At which share of Zr replaced by Nb does the transverse speed of sound of ZrB2 (P6/mmm) reach 5.80 km/s, within 0.03 km/s? This is answered by calculations with PBEsol in VASP 6.6.1. The possible settings for a run are limited to 0, 33.3, 66.7 and 100 %, so the answer has to be found among these values.

The first run, at 100 %, gives 5.62 km/s. The starting setting was the most extreme one available, and the value it produced was too low. It follows that the answer must lie among the settings on one side only. The next step therefore takes 33.3 %, with the result 6.03 km/s. Assuming a straight-line dependence through the last two runs, the target would be met at about 71 %. At 66.7 %, the nearest available setting, the result is 5.79 km/s. The deviation from the target is now within the tolerance. The search therefore ends after three runs.